# The share of Al replaced by Ga required for a chosen lattice parameter a in Al2TeSe (single layer)

For Al2TeSe (single layer), which share of Al replaced by Ga brings the lattice parameter a to 3.9017 Å, within 0.0006 Å? Each trial is a PBEsol calculation in VASP. The available settings are 0, 25, 50, 75 and 100 %. There are no runs at any other setting.

We start at 0 %. That gives 3.8935 Å. Too low at an extreme setting means the search can only move one way. The next run uses 25 % and returns 3.8995 Å.

Closer, but not there yet. Further in the same direction, at 50 %, we get 3.9017 Å. That is close enough to 3.9017 Å, within the tolerance, so the search ends after three runs.